**Adjusting the share of P replaced by As to set the volume per atom of InP (zinc blende)**

To determine at which share of P replaced by As the volume per atom of InP (zinc blende) comes to 26.711 Å³ (within 0.080 Å³), we performed a series of GFN1-xTB calculations with tblite. Runs can be carried out only at 0, 25, 50, 75 and 100 %, with no intermediate settings.

A first calculation at 75 % gives a value of 27.670 Å³.

This exceeds the target, so a second run at 25 % was needed to see which way to proceed, and it gives 26.925 Å³.

From a straight line through the last two points, the target should lie at roughly 11 %. The run at 0 %, the nearest setting available, yields 26.672 Å³.

With this result inside the tolerance, the search stops, having taken three runs in total.